At what biaxial strain in the (110) plane does NaMnAs (P4/nmm) reach a maximum atomic spin moment of 3.695 μB, within 0.006 μB? Calculations with LDA in CP2K can answer that, as follows. Of all the settings one might want, only -2.4, -1.2, 0, +1.2 and +2.4 % can actually be computed.

At 0 % the result is 3.664 μB.

Too low so far. To see which way the value moves, a second run at +1.2 % is needed, and it gives 3.694 μB.

That counts as a match for the target, and the search is finished after two runs.